# Search over pressure for a target lattice parameter a of ScGaN2 (P3m1)

It is to be determined at which pressure the lattice parameter a of ScGaN2 (P3m1) is 3.3651 Å, with a tolerance of 0.0020 Å. PET-MAD-S 1.6 calculations in UPET are used for this. Calculations can be carried out only at the following settings: 0, 1.5, 3 and 6 GPa.

A first run was made at 1.5 GPa, giving 3.3546 Å.

With the value so far being too low, the search is moved towards 0 GPa, because pressure usually shortens the lattice parameters. This run gives 3.3638 Å. The tolerance is met, so the search is ended here.